Finding the biaxial strain in the (0001) plane that gives MgZn2O3 (R3) a wanted density

For MgZn2O3 (R3) I look for the biaxial strain in the (0001) plane that brings the density to 4.467 g/cm³ within 0.005 g/cm³. The runs are MACE-MPA-0 calculations done in MACE. The available settings are limited to 0, +0.8, +1.6 and +2.4 %. No other settings can be run.

A first calculation at 0 % yields 4.567 g/cm³. So far the result is too high. It is known that stretching a crystal usually lowers its density. This points me to +0.8 %, and that run gives 4.530 g/cm³. A linear estimate from the last two runs puts the target near +2.16 %. I run at +2.4 %, the closest available setting, and get 4.465 g/cm³. This meets the target of 4.467 g/cm³ within the tolerance, so no further run is needed.

The table below gathers every run from this entry, in the order I carried them out.

| strain (%) | density (g/cm³) |
|---|---|
| 0 | 4.567 |
| 0.8 | 4.530 |
| 2.4 | 4.465 |